Tuning the mean nearest-neighbour distance of Al2SbP (P-4m2) by shear strain between [110] and [001]

At which shear strain between [110] and [001] does the mean nearest-neighbour distance of Al2SbP (P-4m2) reach 2.470 Å, within 0.001 Å? PBEsol calculations in VASP 6.6.1 answer this. You can run the calculation at 0, +1.2, +2.4 and +3.6 %, but at no other setting.

The run at 0 % comes first and returns 2.473 Å.

Since the first run, at an extreme setting, came out too high, the search can only move in one direction. +2.4 % is next and yields 2.466 Å.

From a straight line through the last two points, the target lies at about +1.0 %. At +1.2 %, the nearest available setting, the run gives 2.469 Å.

The result is close enough to 2.470 Å, and the search ends here.